## Finding the biaxial strain in the (001) plane that gives NbAlFe2 (Heusler) a chosen strain normal to the plane

For NbAlFe2 (Heusler), we search for the biaxial strain in the (001) plane that gives a strain normal to the plane of 1.1 %, within 0.1 %, using PBEsol as implemented in GPAW. We compute this quantity only at -1.5, -0.75, +0.75 and +1.5 %.

At +0.75 %, the calculation yields -0.5 %. With the current value too low, we turn to -0.75 %, because a crystal that is stretched in a plane usually gets thinner across it. This run yields 0.5 %. A linear estimate from the last two runs puts the target near -1.65 %, so we run at -1.5 %, the closest available setting, and obtain 1.1 %. This result lies within the tolerance, and the search ends.